**Screening crystals that contain strontium for a target shear modulus**

This search looked for a crystal among 13 crystals that contain strontium whose shear modulus was 40.5 GPa to within 2.0 GPa. Each candidate was calculated separately with PBEsol in VASP. Earlier calculations had already given mean nearest-neighbour distance for every candidate. These values are listed below.

```
candidate	mean nearest-neighbour distance (Å)
SrAuSb (P6_3/mmc)	2.96
SrAl2 (cubic Laves)	3.07
Sr2Hg (I4/mmm)	3.37
SrWS4 (I4_1/a)	2.34
Sr3Li (Cu3Au type)	4.00
Sr4Te3Se (Pm-3m)	3.26
BaSrHfSnO6 (P4/nmm)	2.22
SrAs2O6 (P-31m)	1.93
SrCa3F8 (Pm-3m)	2.38
SrCaPI (P4/mmm)	3.06
SrSi (Cmcm)	2.85
BaSr2CaSb2O (I4mm)	2.80
BaSrLi2P2 (Imm2)	2.76
```

Candidates were picked using a trend seen in earlier results for crystals that contain strontium, where those with a larger mean nearest-neighbour distance mostly showed a lower shear modulus. Starting with BaSrLi2P2, the result was 33.9 GPa. Being too low, the value called for a crystal with a smaller mean nearest-neighbour distance. SrCa3F8, at 2.38 Å, was chosen and gave 39.2 GPa. With a result within the tolerance around the target of 40.5 GPa, this crystal was taken as the match after two runs.